Calculations with PBE+D3(BJ), run in VASP, can tell us at which pressure the lattice parameter a of AlB3N4 (Imm2) comes to 2.628 Å, within a tolerance of 0.001 Å. Only the following settings can be computed: 0, 1.5, 3 and 6 GPa.

Starting at 0 GPa, the calculation returns 2.638 Å.

The value so far is too high. Since pressure usually shortens the lattice parameters, the next setting to try is 3 GPa, on the side this points to. It gives 2.628 Å.

This result is within the tolerance, which brings the search to an end.